From a set of 12 crystals of space group R-3m, a crystal with a minimum optical phonon frequency of 95 cm⁻¹, within 3 cm⁻¹, is to be found. For this, PBEsol calculations in Quantum ESPRESSO are carried out on one candidate after another. The table below lists the mean nearest-neighbour distance of each candidate, as obtained in earlier calculations.

| candidate | mean nearest-neighbour distance (Å) |
|---|---|
| Sc2AlInN4 | 2.19 |
| Ba2SO | 2.90 |
| MgSiN2 | 1.99 |
| ZrGeO4 | 2.12 |
| K4HgP2 | 2.88 |
| LaAgF4 | 2.39 |
| AlAgO2 | 1.96 |
| RbLaO2 | 2.58 |
| Ba2PI | 3.29 |
| YSc2InN4 | 2.28 |
| InCuO2 | 1.91 |
| Sr2IN | 2.83 |

Among crystals of space group R-3m, earlier results indicate that a larger mean nearest-neighbour distance mostly goes with a lower minimum optical phonon frequency. The search uses this as a guide.

The first candidate is Sr2IN, with a calculated minimum optical phonon frequency of 66 cm⁻¹. To bring the result up, a candidate with a smaller mean nearest-neighbour distance is needed. The next calculation is for RbLaO2, with a mean nearest-neighbour distance of 2.58 Å, and gives 62 cm⁻¹. Contrary to the rule of thumb, the calculation for RbLaO2 moved the result away from the target. The mean nearest-neighbour distance is thus not all that matters, and further candidates are examined. Since the value falls short of the target, the next candidate should have a smaller mean nearest-neighbour distance. The calculation for YSc2InN4, whose mean nearest-neighbour distance is 2.28 Å, gives 96 cm⁻¹. With this result inside the tolerance, the search identifies this crystal as the one sought.